# The pressure that gives ZrRu (CsCl type) a chosen mean nearest-neighbour distance

Runs with r2SCAN in the unnamed plane-wave code determine the pressure at which ZrRu (CsCl type) has a mean nearest-neighbour distance of 2.790 Å, within 0.002 Å. Only the settings 0, 2, 4, 6 and 8 GPa are available for this search.

The search begins at 0 GPa, which yields 2.823 Å. The value so far is too high. Since pressure usually brings the atoms closer together, the search moves to 2 GPa, which gives 2.814 Å. A linear estimate from the last two runs puts the target near 7.3 GPa. The run at 8 GPa, the closest setting available, gives 2.787 Å. Since the results at 2 GPa and 8 GPa bracket the target, the search continues at 6 GPa, between the two. This gives 2.795 Å. The settings 6 GPa and 8 GPa are neighbours, and the target of 2.790 Å lies between their results, but neither result falls within the tolerance. The closest is 8 GPa, with 2.787 Å. A straight line between the two results reaches the target at about 7.2 GPa.